At which biaxial strain in the (0001) plane does the effective electron mass of ZrTiPb2O6 (R3m) reach 1.26 mₑ within 0.01 mₑ? Determined by calculations with PBEsol in VASP. The available settings are limited to -1.6, -0.8, 0 and +0.8 %.

Run 1 at 0 %: 1.19 mₑ. The value is too low, and the direction is not yet known. A second run at -1.6 % gives 1.07 mₑ. A straight line through the last two runs reaches the target at about +0.93 %. The nearest available setting, +0.8 %, gives 1.26 mₑ. That matches 1.26 mₑ within tolerance, and the search stops here, after three runs.